For NbMnSi (P-62m), the mean nearest-neighbour distance depends on the biaxial strain in the (0001) plane. The aim is a mean nearest-neighbour distance of 2.499 Å, within 0.002 Å. We calculate it with PET-OMat-S in UPET. Only the settings -3, -1.5, 0, +1.5 and +3 % can be computed. Values between them are not available.

We begin at 0 %. The result is 2.475 Å.

The current value is too low. We recall that stretching a crystal usually moves its atoms apart. This points to +3 % as the next setting, and the calculation gives 2.500 Å. This meets the target. At +3 %, the value is 2.500 Å, close enough to 2.499 Å. The search took two runs.